# In search of the right biaxial strain in the (0001) plane: the mean nearest-neighbour distance of LaLuRu6Si4 (P6/mmm)

Calculations with r2SCAN, performed in VASP, are used to locate the biaxial strain in the (0001) plane at which LaLuRu6Si4 (P6/mmm) has a mean nearest-neighbour distance of 2.5299 Å, within 0.0007 Å. Calculations are available only at the following settings: -3, -2, -1 and 0 %.

An initial run is made at 0 %, and it gives 2.5431 Å. It is well established that stretching a crystal usually moves its atoms apart. As the current result was too high, the setting −1 % was the sensible next choice, and it returned 2.5392 Å. On a linear estimate from the last two runs, the target lies near −3.4 %. The nearest setting on offer is −3 %, with a result of 2.5297 Å. That is close enough to the target of 2.5299 Å, so the search stops after three runs.